Question: at which biaxial strain in the (010) plane does the volume per atom of Ta7NbC2N2 (Pm) reach 13.01 Å³, within 0.03 Å³? Calculations with r2SCAN in the unnamed plane-wave code are used to answer it. The available settings are restricted to -3.6, -2.4, -1.2 and 0 %.

At 0 %, the first calculation yields 13.62 Å³.

-1.2 % is chosen next because the value so far is too high and stretching a crystal usually gives it more volume. It gives 13.42 Å³.

By a linear estimate through the last two points, the target lies at about -3.7 %. The next run uses -3.6 % and yields 13.01 Å³.

This is within the tolerance of the target, and the search stops after three runs.